This entry determines, by calculations with PBEsol in the unnamed code, the biaxial strain in the plane normal to [001] that brings the shortest interatomic distance of Zn (diamond) to 2.36 Å within 0.01 Å. Only the settings -1.64, 0, +2.28 and +4.21 % may be used for the runs.

A first run at 0 % gives 2.45 Å.

This is too high, and a single run cannot show which way to move, so a second run is made at +2.28 %. It gives 2.42 Å.

Further along in the same direction, at +4.21 %, the result is 2.37 Å.

This falls within the tolerance of the target, so the search ends.